For Ca3Ga (Fm-3m), the density should reach 2.95 g/cm³, give or take 0.02 g/cm³. The setting varied is the pressure, and each run uses r2SCAN in VASP. Runs are available only at the following settings: 0, 2, 4 and 6 GPa.

The first run, at 2 GPa, gives 2.79 g/cm³. At this point the value is too low. We know that pressure raises the density. Following that, the next choice is 4 GPa, and the result is 2.95 g/cm³. This is close enough to 2.95 g/cm³, so no further runs are needed.